### Screening of crystals that contain carbon for a chosen maximum zone-centre phonon frequency without LO shift

To find which of 12 crystals that contain carbon has a maximum zone-centre phonon frequency without LO shift of 841.09 cm⁻¹ within 40.00 cm⁻¹, I calculated the candidates one by one using MACE 0.3.16 at the MACE-MPA-0 level. Earlier calculations provide the following values of the mean nearest-neighbour distance for the candidates.

```
candidate          mean nearest-neighbour distance (Å)
Ge2PbC (R3m)                                     2.186
SrAg4CS (P-6m2)                                  2.413
CrMoC2 (P4/mmm)                                  2.111
Ti4ZnPbC2 (P-6m2)                                2.334
Li4SiCO6 (C2)                                    1.620
Ti3NbCN3 (R3m)                                   2.131
HfMoC (Pnma)                                     2.153
ScInC3N6 (R3c)                                   1.409
HfSi7C8 (P3m1)                                   1.918
Zr3TaC4 (P-6m2)                                  2.197
HfSi5C6 (P3m1)                                   1.926
Hf5TiC2N4 (P-3m1)                                2.250
```

Among crystals that contain carbon, a larger mean nearest-neighbour distance has mostly gone with a lower maximum zone-centre phonon frequency without LO shift in earlier results. This guided the choice of candidates.

A first calculation for Ge2PbC gave 481.97 cm⁻¹.

This is too low, so I turned to a crystal with a smaller mean nearest-neighbour distance: HfSi5C6, whose mean nearest-neighbour distance is 1.926 Å. It gave 839.97 cm⁻¹.

That places the crystal within the tolerance, and the search among the candidates ended there.